The task is to find the strain along [1-100] under uniaxial stress that brings the minimum direct gap of LaAlO3 (R-3c) to 4.44 eV, within 0.02 eV. Each run uses LAK in VASP 6.6.1. The geometries rest on a prior relaxation with LDA, a different method from the one used for the values. Runs are possible at 0, +0.8, +1.6 and +2.4 % only.

The initial setting is +1.6 %, and the result is 4.37 eV. The value is too low, and a single run gives no direction, so the next run uses +0.8 %. It yields 4.43 eV. With this result inside the tolerance, the search concludes after two runs.